We sought to identify which of 8 elemental crystals has a width of the top valence band of 3.75 eV, to within 0.08 eV, by calculating the width of the top valence band of one candidate at a time with PBEsol in the unnamed code. The volume per atom of each candidate, as obtained in earlier calculations, appears in the table below.

| candidate | structure | volume per atom (Å³) |
|---|---|---|
| Si | diamond | 20.05 |
| C | diamond | 5.61 |
| C | R-3 | 5.54 |
| B | I4_132 | 12.43 |
| Se | P3_121 | 24.11 |
| C | Cmcm | 6.09 |
| S | P3_221 | 24.04 |
| Si | Cmcm | 21.57 |

In previous work on elemental crystals, crystals with a larger volume per atom were found for the most part to have a smaller width of the top valence band. This observation informed the order in which candidates were examined. The search started with S, yielding 0.51 eV. With the result below the target, the search moved to B, whose volume per atom is smaller at 12.43 Å³, and obtained 2.55 eV. A straight line through the last two results places the target at a volume per atom of about 5.60 Å³. Of the remaining candidates, C (diamond) (5.61 Å³) comes closest, and it gave 8.51 eV. Since the value was too high, C (Cmcm) was calculated next, its volume per atom of 6.09 Å³ being larger. The result was 3.69 eV. As the value lies within the tolerance, this is the crystal sought, found after four runs.